# Which strain along [100] under uniaxial stress puts the density of NiPtIr2Si4 (Pm) where we want it

The question is at which strain along [100] under uniaxial stress the density of NiPtIr2Si4 (Pm) reaches 10.962 g/cm³, within 0.008 g/cm³. I answered it with LAK calculations in VASP. You can't pick an arbitrary value here. Runs are possible only at -1.2, 0, +1.2 and +2.4 %.

The run at +2.4 % is the starting point, and it yields 10.861 g/cm³. The value so far is too low. Since stretching a crystal usually lowers its density, the next setting to try is +1.2 %, and that gives 10.909 g/cm³. The linear estimate through the last two runs is about -0.1 %. Running the nearest setting, 0 %, gives 10.966 g/cm³. That is within the tolerance, so the search stops here.